Which of these 16 crystals that contain hafnium has a maximum zone-centre phonon frequency without LO shift of 999.1 cm⁻¹, within 30.0 cm⁻¹? We calculate the maximum zone-centre phonon frequency without LO shift one candidate at a time with PET-OMAD-S in UPET. Below is the mean atomic mass for every candidate, known before the search starts.

| candidate | structure | mean atomic mass (u) |
|---|---|---|
| HfNb3C4 | P-43m | 63.2 |
| Zr4HfCN4 | Imm2 | 61.1 |
| Sr3Hf3Al16 | C2/m | 55.9 |
| Zr3HfC3N | R3m | 62.8 |
| HfRuWC | P-6m2 | 118.9 |
| HfCdAu2Sn2 | R3m | 153.7 |
| HfMoC | R3m | 95.5 |
| Hf3Si5Ge4C4 | Pm | 63.4 |
| Hf2NbMoN4 | P-6m2 | 75.2 |
| ZrHfTiN3 | I4mm | 59.9 |
| HfWSi2 | P4/mmm | 104.6 |
| HfSi4PbN8 | Pm | 43.6 |
| Hf2SN2 | P6_3/mmc | 83.4 |
| HfTi2SiC4 | P3m1 | 43.8 |
| HfSn3Se8 | Pm-3m | 97.2 |
| BaHfPt2 | Amm2 | 176.5 |

In earlier results for crystals that contain hafnium, those with a higher mean atomic mass have tended to show a lower maximum zone-centre phonon frequency without LO shift, and we use that to choose the next candidate.

We began with Sr3Hf3Al16, whose maximum zone-centre phonon frequency without LO shift comes out at 394.5 cm⁻¹. That is too low, so we moved to a crystal with a lower mean atomic mass: HfSi4PbN8, at 43.6 u. It gives 1013.5 cm⁻¹. With that, we have found the crystal we wanted, and no further candidates need checking.